For SiC (P3m1), the biaxial strain in the (0001) plane giving a mean nearest-neighbour distance of 1.9045 Å, within 0.0003 Å, is located through MACE-MPA-0 calculations in MACE 0.3.16. The answer must come from runs at -0.5, 0, +0.5 and +1 %, since these are the only settings that can be computed.

Run 1 is at 0 %: 1.8997 Å.

The current value is too low, and stretching a crystal usually moves its atoms apart. The search therefore moves to +0.5 %. The result there is 1.9039 Å.

The last step went the right way but not far enough. The next run, at +1 %, gives 1.9047 Å.

That meets the target within the tolerance. The search stops here after three runs.